# Setting the density of HfSnSe4 (P-3m1) by biaxial strain in the (0001) plane

At what biaxial strain in the (0001) plane does the density of HfSnSe4 (P-3m1) reach 6.501 g/cm³, within 0.010 g/cm³? We answer this with r2SCAN+D3(BJ) calculations in VASP. We can carry out calculations at -1, 0, +1 and +2 %, and at no other settings.

Starting at 0 %, we obtain 6.594 g/cm³. Stretching a crystal usually lowers its density, as is well established. With the value too high, the search moves to +2 % and obtains 6.413 g/cm³.

From the last two runs, a linear estimate gives roughly +1.0 %. The run at +1 %, the closest available, yields 6.500 g/cm³. That meets the tolerance, and the search finishes after three runs.